**Matching a required ionisation energy within single layers**

Among 11 single layers, one with an ionisation energy of 6.798 eV, within 0.100 eV, is sought. Calculations use HSE06+D3(BJ) in VASP, one candidate per run. Before these calculations, all structures had been relaxed with PBE.

Known band gaps of the candidates, from earlier calculations, are as follows.

```
candidate  band gap (eV)
GeSnSe4              0.9
Al2NCl               3.4
GaI3                 2.3
CdGeCl6              3.9
GeSn2Se6             1.0
GeSnS4               1.8
Bi2Te3               1.6
LiCuBr2              4.1
GeSnO4               4.4
In2Te3               1.4
Ga2TeSe              2.2
```

Earlier results for single layers show that a larger band gap mostly goes with a higher ionisation energy. This guides the choice among single layers.

The first candidate is Bi2Te3, with an ionisation energy of 5.738 eV.

Since the value falls short of the target, GaI3 is chosen next for its larger band gap of 2.3 eV. Result: 6.875 eV.

This crystal is the one sought. The search is complete.